At what pressure does the volume per atom of ZnCdTe2 (P-4m2) reach 30.3 Å³, to within 0.2 Å³? Calculations with bond-order in LAMMPS answer the question. Any answer has to come from a short list, since runs are available at 0, 1.5, 3 and 4.5 GPa and nowhere in between.

The opening run is made at 0 GPa and returns 30.6 Å³.

So far the value is too high. Since pressure lowers the volume per atom, the next setting to try is 1.5 GPa, which gives 29.7 Å³.

No setting meets the target of 30.3 Å³. It lies between the values for the adjacent settings 0 GPa and 1.5 GPa, and both fall outside the tolerance. 0 GPa comes closest, with 30.6 Å³. A simple linear interpolation puts the crossing point at around 0.5 GPa.